We want the biaxial strain in the (100) plane at which LiSc2Ga2 (P4/mbm) has a strain normal to the plane of -2.30 %. A deviation of up to 0.20 % is acceptable. The calculations use PBE in VASP. The calculations are limited to the settings -2.4, -1.2, +1.2 and +2.4 %.

A first calculation at -2.4 % yields 2.23 %. We have a value that is too high. It is known that a crystal that is stretched in a plane usually gets thinner across it. That points the search toward +1.2 %. With +1.2 % we obtain -1.14 %. A linear estimate from the last two runs gives about +2.4 %. The nearest setting we can use is +2.4 %. There the value is -2.34 %. This lies within the tolerance, so we are done.